Sequential PBE+D4 calculations in VASP are used to identify, among 12 crystals of two elements, a crystal with a band gap of 6.64 eV within 0.30 eV. The calculations used structures relaxed at the PBEsol level.

Prior values of mean atomic mass for every candidate are given in the table below.

```
candidate    structure  mean atomic mass (u)
CO2           P4_12_12                 14.67
InN           wurtzite                 64.41
ZnSe       zinc blende                 72.18
GaAs          wurtzite                 72.32
LaO          rock salt                 77.45
InS               Pnnm                 73.44
ZnS             P6_3mc                 48.72
Bi2O3           P2_1/c                 93.19
HgSe          wurtzite                139.78
CsCl         CsCl type                 84.18
SrF2          fluorite                 41.87
GaBi       zinc blende                139.35
```

Previous results for crystals of two elements establish a tendency for the band gap to be smaller where the mean atomic mass is higher. The search makes use of this.

The first candidate, CsCl, gives a band gap of 5.35 eV.

The result is too low. Next is a crystal with a lower mean atomic mass: InN, with 64.41 u. It gives 0.00 eV.

The value for InN does not follow the expected dependence on mean atomic mass. The search proceeds with the remaining candidates. Since the result is too low, I moved to CO2, whose mean atomic mass is lower at 14.67 u. The result is 6.60 eV.

This crystal is therefore identified as the one sought, and no further candidates are examined.